### Finding the biaxial strain in the (0001) plane at which LaZnNi2 (P6_3/mmc) reaches a target strain normal to the plane

For LaZnNi2 (P6_3/mmc), which biaxial strain in the (0001) plane brings the strain normal to the plane to 2.294 %, within 0.200 %? We calculate it with MACE-MPA-0, using MACE. Only -2.4, -1.2, +1.2 and +2.4 % are possible settings for a run here.

The first calculation is at +2.4 %, and it gives -2.010 %. The value so far is too low. Since a crystal that is stretched in a plane usually gets thinner across it, the next setting to try is +1.2 %, and it gives -1.012 %. Drawing a line through the last two points puts the target near -2.8 %. We take -2.4 %, the closest option, and get 2.191 %. That is within the tolerance, so the search stops here.